## Which of the crystals of space group Cm reaches a given volume per atom

Among 13 crystals of space group Cm, we look for one with a volume per atom of 35.84 Å³ within 1.00 Å³, calculating the volume per atom with PBE in VASP 6.6.1 for one candidate at a time. For all candidates, the mean atomic mass is known in advance, as the following table shows.

| candidate | mean atomic mass (u) |
|---|---|
| Be4S | 13.6 |
| NaPr | 82.0 |
| Be2Se | 32.3 |
| AlIn2B2As | 58.9 |
| BeCd3Te4 | 107.1 |
| ScAlN2 | 25.0 |
| B | 10.8 |
| Al3B2N5 | 17.3 |
| GdO | 86.6 |
| Al4N3 | 21.4 |
| Bi6Te8Se | 156.9 |
| BiAsSe | 121.0 |
| PbO | 111.6 |

For crystals of space group Cm, earlier results link a higher mean atomic mass to a mostly larger volume per atom, and the search relies on this link.

Our first calculation, for PbO, gives a volume per atom of 18.00 Å³.

Since the result is too low, the next candidate has a higher mean atomic mass. We choose Bi6Te8Se (156.9 u) and obtain 36.06 Å³.

This crystal meets the target of 35.84 Å³, and the search stops.